**Searching single layers for a given ionisation energy**

Among 12 single layers, I looked for one with an ionisation energy of 7.815 eV to within 0.100 eV, running revPBE in Quantum ESPRESSO on one candidate after the other. Before these calculations, the structures had been relaxed with PBEsol.

Here is the band gap of each candidate, taken from earlier calculations:

| candidate | band gap (eV) |
|---|---|
| Hf3SeS5 | 1.171 |
| ScCl3 | 4.000 |
| Cr2BrClO2 | 0.670 |
| Hf3Se2S4 | 1.034 |
| HfSe2 | 0.589 |
| HfS2 | 1.318 |
| GaCl3 | 4.128 |
| LaCl3 | 4.718 |
| Hf3Se5S | 0.691 |
| LuCl3 | 5.559 |
| ZrHf2Ti2S10 | 0.647 |
| CrBrO | 0.584 |

For single layers, earlier results link a larger band gap to a higher ionisation energy in most cases. This is used to pick the next candidate.

Starting with CrBrO, the calculated ionisation energy is 5.095 eV. The last result lies below the target. Going to a larger band gap, the choice is LaCl3 with 4.718 eV, giving 8.204 eV. Drawing a straight line through the last two results gives a band gap of roughly 4.201 eV. The closest remaining match is GaCl3 at 4.128 eV, with a result of 7.836 eV. That matches the target within the tolerance, so the search stops with this crystal.